### Identifying a crystal with a required elastic constant C33 among crystals of space group P4/mmm

We sought, among 16 crystals of space group P4/mmm, a crystal with an elastic constant C33 of 73 GPa, within 10 GPa. The elastic constant C33 was calculated for one candidate at a time with PET-OMat-S in UPET 0.3.1. The following table lists, for each candidate, the mean nearest-neighbour distance established in earlier calculations.

| candidate | mean nearest-neighbour distance (Å) |
|---|---|
| Ga2PdPt | 2.7056 |
| V2FeRu | 2.5311 |
| MnFe2Ni3 | 2.5161 |
| FeCo2Cu | 2.5095 |
| Mn2Cr2C | 2.0289 |
| ZnPt | 2.6896 |
| ZnGeTe2 | 2.9416 |
| MnHg3 | 3.1195 |
| Ti2TaNbRu4 | 2.7055 |
| Ba2TaFeO6 | 2.1689 |
| SrHfBiSb5 | 3.2565 |
| SrGaNO2 | 2.1563 |
| CsCd4P3 | 2.8213 |
| Cs2SnPbCl6 | 3.0611 |
| TiMnPb2O6 | 2.1150 |
| LaTi2BiO6 | 2.1405 |

Earlier results for crystals of space group P4/mmm show that those with a larger mean nearest-neighbour distance mostly have a lower elastic constant C33, and this trend was used to guide the choice of candidates.

The first calculation, for V2FeRu, yields an elastic constant C33 of 292 GPa.

Being above the target, this result points to a larger mean nearest-neighbour distance. SrHfBiSb5, with 3.2565 Å, was therefore calculated next and gives 73 GPa.

Its value matches the target of 73 GPa within the tolerance, so this is the crystal being looked for.